# Finding the share of Ta replaced by Nb at which TaN (P-62m) reaches a given volume per atom

Consider TaN (P-62m). Calculations with MACE-MPA-0 in MACE 0.3.16 are used to find the share of Ta replaced by Nb at which its volume per atom equals 11.51 Å³, to within 0.02 Å³. The setting cannot be varied freely here, because results can be obtained at 0, 16.7, 50, 83.3 and 100 % and at no other values.

At 100 %, the starting point, the result is 11.56 Å³. The value from the first run, made at an extreme setting, is too high. Because no setting lies further out on that side, the search must turn toward the others, and the next run, with 83.3 %, gives 11.50 Å³. That is close enough to 11.51 Å³ to meet the tolerance, and the search is therefore finished. Interpolation between the calculated points puts the setting for exactly 11.51 Å³ at roughly 86.1 %.